Which of 14 crystals that contain strontium has a formation energy of -0.7762 eV/atom, within 0.1000 eV/atom? We calculate the formation energy one candidate at a time with PBEsol in VASP 6.6.1.

Previous calculations provide the following values of volume per atom for the candidates:

```
candidate      structure  volume per atom (Å³)
SrMgCuP2            P3m1                  20.4
SrGa2Ag3          P6/mmm                  20.2
BaSrGa2As2            Pm                  26.6
Sr2HfGeO6          Fm-3m                  12.2
RbSrBi              Imm2                  42.3
Sr3Ga2O6          I4/mmm                  13.5
SrMnCO2             Pmmm                  11.3
Sr4PtO6             R-3c                  14.6
Sr2VGaO6          P4/mmm                  11.4
RbSrInP2           P-4m2                  35.8
SrHfZn2Cd2Sb4       P2/m                  24.7
Sr2ZrHfO6           P4mm                  14.0
Sr3P4               Fdd2                  25.2
SrLaGaO4            I4mm                  13.2
```

For crystals that contain strontium, a higher formation energy has mostly been found together with a larger volume per atom, and the selection relies on this.

First, SrMnCO2 is calculated, yielding -1.0527 eV/atom. To raise the result, the search moves to a larger volume per atom with Sr3Ga2O6 (13.5 Å³), which gives -2.5128 eV/atom. The result for Sr3Ga2O6 moved away from the target, against the rule of thumb, so volume per atom does not account for everything. To raise the result, the search moves to a larger volume per atom with BaSrGa2As2 (26.6 Å³), which gives -0.7175 eV/atom. This is the crystal sought, and the search ends after three runs.